### Screening crystals of space group I4/m by density

Which of 10 crystals of space group I4/m has a density of 5.5 g/cm³, within 0.2 g/cm³? To find out, I calculated the density with r2SCAN in the unnamed plane-wave code for one candidate after another. The table below gives the known mean atomic mass of every candidate.

```
candidate,mean atomic mass (u)
Tl2TeS4,95
CrNi4,57
Hf5S4,113
Ca2ZrTiO6,32
Ca2ZrHfO6,45
Zr4HfO10,47
ZrTa4,163
Hf5Se4,134
CaWPb2O6,73
Hf5Te4,156
```

Earlier results show that, among crystals of space group I4/m, a higher mean atomic mass mostly goes with a higher density. This guided which candidate I tried next.

1. The first candidate was Hf5Se4. Its density came out as 10.5 g/cm³.
2. The result was above the target, so the next run was CrNi4, with its lower mean atomic mass of 57 u. It gave 9.1 g/cm³.
3. The value lies above the target, so I went on to Ca2ZrTiO6, whose mean atomic mass is lower (32 u). It gave 4.3 g/cm³.
4. A straight line through the last two results puts the target at a mean atomic mass of about 38 u. Of the candidates left, Ca2ZrHfO6 comes nearest with 45 u, and it gave 5.7 g/cm³.

Since this result is within the tolerance, I stopped here. This is the crystal the search was for.